Searching crystals of space group C2/m for a crystal of given Debye temperature

Out of 9 crystals of space group C2/m, which has a Debye temperature of 445 K, within 20 K? I computed candidates one after another with PET-OMat-S in UPET 0.3.1. Previous calculations provide the volume per atom for each candidate, listed below.

```json
[
  {"candidate": "Mn2Fe5Co", "volume per atom (Å³)": 11.283},
  {"candidate": "FeWB8", "volume per atom (Å³)": 7.986},
  {"candidate": "ZnCd2C3N6", "volume per atom (Å³)": 12.779},
  {"candidate": "MnCoSb6", "volume per atom (Å³)": 24.711},
  {"candidate": "Sc2Al2InN5", "volume per atom (Å³)": 10.618},
  {"candidate": "HfW2Si6", "volume per atom (Å³)": 14.527},
  {"candidate": "Ta5MoC6", "volume per atom (Å³)": 11.104},
  {"candidate": "HfTa3C4", "volume per atom (Å³)": 11.505},
  {"candidate": "Sc2Al3GaN6", "volume per atom (Å³)": 9.708}
]
```

Going by past results for crystals of space group C2/m, those with a larger volume per atom mostly show a lower Debye temperature, and the candidate is chosen accordingly.

I started with MnCoSb6. Its Debye temperature comes out as 285 K. Too low. A smaller volume per atom should help, so the next candidate is ZnCd2C3N6, with a volume per atom of 12.779 Å³. It gives 348 K. As the value fell short of the target, Sc2Al2InN5, whose volume per atom is smaller at 10.618 Å³, was calculated next and gave 729 K. Joining the last two results by a straight line, the target falls at a volume per atom of about 12.229 Å³. Next is HfTa3C4, at 11.505 Å³: 536 K. Short answer: no hit. If the results so far and the search rule hold, the wanted crystal should have its volume per atom between 11.505 Å³ and 12.779 Å³, and the untried candidates all lie outside that range. Closest result: HfTa3C4 with 536 K.